Among 12 crystals of space group C2/m, a crystal with a formation energy of -3.05 eV/atom, within 0.10 eV/atom, was sought. The formation energy was calculated for one candidate at a time with r2SCAN+D3(BJ) in the unnamed plane-wave code.

Values of the mean nearest-neighbour distance from earlier calculations are collected below for all candidates.

| candidate | mean nearest-neighbour distance (Å) |
|---|---|
| ThTe2I2 | 2.992 |
| BiSbTe3 | 2.905 |
| Ca3V2O8 | 1.835 |
| ZrSeS | 2.596 |
| Al2Ga2SnO8 | 1.836 |
| YGa4N5 | 2.059 |
| BiSbS3 | 2.540 |
| MgBi2O6 | 2.012 |
| BiSbSe3 | 2.680 |
| MgCdH4O4 | 1.205 |
| ZrTiZn2O6 | 1.932 |
| HfTeSe | 2.736 |

Among crystals of space group C2/m, a larger mean nearest-neighbour distance has mostly gone with a higher formation energy in earlier results, and the selection was made accordingly. First, HfTeSe was calculated. The result is -1.27 eV/atom. The result is too high. The next candidate, Ca3V2O8, has a smaller mean nearest-neighbour distance (1.835 Å) and gives -3.10 eV/atom. This crystal is the one sought, and the search ends after two runs.